**C (diamond) and the biaxial strain in the (001) plane needed for a target density**

We look for the biaxial strain in the (001) plane that brings the density of C (diamond) to 3.65 g/cm³, within 0.01 g/cm³, using MEAM calculations in LAMMPS. Each candidate setting must come from this list: -3, -2, -1 and 0 %.

We start at 0 % and obtain 3.55 g/cm³.

So far the result is too low, and physics points the way: stretching a crystal usually lowers its density. The search therefore tries −2 % and obtains 3.61 g/cm³.

Fitting a straight line to the last two runs, we expect the target at about −3.3 %. The run at −3 %, the nearest setting, returns 3.65 g/cm³.

That meets the target of 3.65 g/cm³ within the tolerance, so no further runs are needed.